Our question is simple to state: what share of Ge replaced by Sn brings the band gap of Ge3N4 (P6_3/m) to 0.720 eV, to within 0.060 eV? Calculations with r2SCAN in GPAW will tell us. Runs are available at 0, 33.3, 66.7, 83.3 and 100 % and at no other settings.

A first calculation at 66.7 % yields 1.021 eV. The value is above the target, but a single run does not show the direction. A second run at 33.3 % gives 1.664 eV. From a linear estimate through the last two runs we get about 82 %, so we run at the nearest available setting, 83.3 %. It gives 0.727 eV. This lies within the tolerance, so we are done.